### A prescribed band gap for BaZr3Pb2O9 (Amm2) and the strain along [100] under uniaxial stress required to reach it

The following question is considered: at which strain along [100] under uniaxial stress is a band gap of 5.660 eV obtained for BaZr3Pb2O9 (Amm2), within 0.005 eV? It is answered by calculations with GLLB-SC in GPAW. Relaxation of the crystal structures had been carried out with PBEsol before the present calculations were made. The settings open to calculation are restricted to 0, +1, +2 and +3 %.

The first run, at 0 %, gives 5.767 eV. The first run was made at the outermost setting available, and the value it gave lies above the target. Only settings on one side therefore remain, and the next run is made at +1 %, which gives 5.759 eV. A further step in the same direction is needed, and the run at +2 % gives 5.711 eV. A straight line drawn through the last two points meets the target at about +3.1 %. The next run is carried out at the nearest available setting, +3 %, with the result 5.660 eV. This is within the tolerance, and the search ends.